Using SIESTA 5.4.2 with PBE, we search for the biaxial strain in the (111) plane that gives Ti (fcc) a volume per atom of 17.273 Å³, accepting any result within 0.040 Å³ of this value. Within the present set of calculations, the setting can take only the values -0.8, 0, +0.8 and +1.6 %, and values in between are not accessible.

Starting at 0 %, we obtain 17.388 Å³. As the current result is too high and stretching a crystal usually gives it more volume, the search continues on the side this indicates, with -0.8 %. That run gives 17.210 Å³. The search ends without a setting that satisfies the tolerance. Settings -0.8 % and 0 % are neighbours and their results enclose the target of 17.273 Å³, yet both miss it by more than allowed. Interpolating linearly between them places the target near -0.52 %, while the closest actual result, 17.210 Å³, belongs to -0.8 %.